For Li2ClF (P4/mmm), find the thickness of a film with (110) faces at which the surface energy comes to −0.069 J/m² within 0.010 J/m². Each run is a calculation with SevenNet-0 in SevenNet. At settings other than 7.1, 11.8, 16.5 and 21.2 Å, no runs are possible.

To begin, 16.5 Å is tried, giving −0.262 J/m². One run cannot tell which way raises the value, so the next is at 7.1 Å. It gives −0.073 J/m². This is within the tolerance, so the search ends here.